**Finding the strain along [100] under uniaxial stress that gives GaAl3As4 (Amm2) a chosen volume per atom**

We want the strain along [100] under uniaxial stress at which GaAl3As4 (Amm2) has a volume per atom of 22.491 Å³. A deviation of up to 0.030 Å³ is acceptable. The calculations use GFN1-xTB in tblite 0.8.0. Runs are available only at -3, -1.5, 0, +1.5 and +3 %.

The search starts at 0 %, which gives 22.236 Å³. At this point the value is too low. A known fact helps here: stretching a crystal usually gives it more volume. It points the search toward +1.5 %. The value for +1.5 % is 22.360 Å³.

A straight line through the last two runs reaches the target at about +3.1 %. The nearest available setting is +3 %. It gives 22.474 Å³. The target was 22.491 Å³. This result lies within the tolerance, so we stop after three runs.